Task: set the pressure so that the mean nearest-neighbour distance of Cu6RhIr (P-6m2) is 2.5094 Å, within 0.0030 Å. Method: PBEsol. Program: VASP. Only the settings 0, 4, 8 and 12 GPa can be computed.

Run 1 is at 0 GPa. It gives 2.5591 Å. Result so far: too high. From physics, pressure usually brings the atoms closer together. The search therefore continues with 4 GPa, which gives 2.5413 Å.

A linear estimate from the last two runs gives about 11.2 GPa. The run is made at 12 GPa, the nearest setting. Result: 2.5087 Å. The target 2.5094 Å is met within the tolerance. The search ends here.